There are 11 crystals that contain oxygen to choose from. We want one whose band gap is 1.885 eV, to within 0.200 eV. The band gap is calculated for each candidate in turn, with Quantum ESPRESSO 7.5 at the PBE level.

For each candidate, the formation energy is known from earlier calculations. The table lists these values.

```
candidate  structure  formation energy (eV/atom)
BaCaTi2O6       Pmm2                     -3.1027
Al3GaO6           R3                     -2.6855
RbTaO3          Amm2                     -2.5611
SrCuBiO3        Cmcm                     -1.3436
BaTiAl2O6     P4/mmm                     -2.5128
HfTiPb2O6       Amm2                     -2.4233
CdCo2O3         C2/m                     -0.6706
LiCrC2O6         R32                     -1.6069
La3YO6            Pm                     -3.4044
MnNiC2O6         R-3                     -1.2889
Ba2TiRuO6      Fm-3m                     -2.4394
```

Earlier results for crystals that contain oxygen show a trend. Those with a higher formation energy mostly have a smaller band gap. We use this to guide the choice.

For SrCuBiO3, the first candidate, we get 1.410 eV.

This is too low. So we pick a crystal with a lower formation energy: LiCrC2O6, at -1.6069 eV/atom. It gives 1.811 eV.

This crystal meets the target of 1.885 eV within the tolerance. We stop here, after two runs.